# Bulk modulus of NiSi2 (fluorite) as a function of share of Ni replaced by Co

The runs below seek the share of Ni replaced by Co at which NiSi2 (fluorite) has a bulk modulus of 167.23 GPa, within 2.00 GPa. All of them were carried out with PBE in the unnamed plane-wave code. Runs can be carried out at 0, 25, 50, 75 and 100 % and at no other settings.

At 75 %, the starting point, the calculation yields 173.89 GPa. This is too high, and a single run does not show which way to move, so a second run is made at 100 %, which gives 180.28 GPa. A straight line through the last two runs reaches the target at about 49 %. The nearest available setting is 50 %, and the run there gives 166.23 GPa. That result lies close enough to the target of 167.23 GPa, and no further runs were needed.